This part concerns LuYCl6 (single layer). Using HSE06@PBE calculations in GPAW 26.7.0, I search for the biaxial strain in its plane at which its minimum direct gap is 6.970 eV, give or take 0.005 eV. For the structures I used geometries previously relaxed with PBEsol. Runs are possible only at 0, +0.75, +1.5 and +3 %, so the answer has to come from these settings.

My first calculation was at 0 %. The result is 6.857 eV. First run: extreme setting, value too low. Remaining settings lie on one side. Run at +0.75 % gives 6.922 eV.

The linear estimate from the last two runs is about +1.30 %. At +1.5 %, the nearest setting I can use, the result is 6.954 eV. I kept going in the same direction, to +3 %, since the last step was not large enough. This gave 6.967 eV. That is close enough to the target of 6.970 eV, and the search ends here.